There are 8 crystals of the ReO3 type to choose from, and the one wanted has a lattice parameter a of 4.19 Å, to within 0.08 Å. Its lattice parameter a is found by calculations with PBE in VASP, done for one candidate after another. Each candidate's mean atomic mass is known in advance and appears in the table below.

| candidate | mean atomic mass (u) |
|---|---|
| AsH3 | 19 |
| TaC3 | 54 |
| BiTe3 | 148 |
| TaSi3 | 66 |
| Al3N | 24 |
| Zn3Se | 69 |
| Rb3N | 68 |
| Ho3N | 127 |

Previous results for crystals of the ReO3 type indicate that the lattice parameter a is mostly larger where the mean atomic mass is higher. This relation guided the search.

Starting with BiTe3, the lattice parameter a comes out as 6.04 Å. The value is too high. The next choice is therefore TaC3, which has a lower mean atomic mass of 54 u, and its result is 4.19 Å. This matches the target of 4.19 Å within the tolerance, so the search among the crystals ends here.